At which biaxial strain in the (10-10) plane does the density of Si5SnC6 (P3m1) reach 4.036 g/cm³, within 0.010 g/cm³? We answer this with r2SCAN calculations in VASP 6.6.1. Runs are only possible at the settings -1.5, -0.75, 0, +0.75 and +1.5 %.

The search begins at -1.5 %, with a result of 4.183 g/cm³. The current result is too high, and stretching a crystal usually lowers its density. The search therefore moves to -0.75 % and obtains 4.131 g/cm³. A straight line through the last two runs reaches the target at about +0.62 %. The nearest available setting is +0.75 %, which gives 4.030 g/cm³. This is within the tolerance, so the search ends.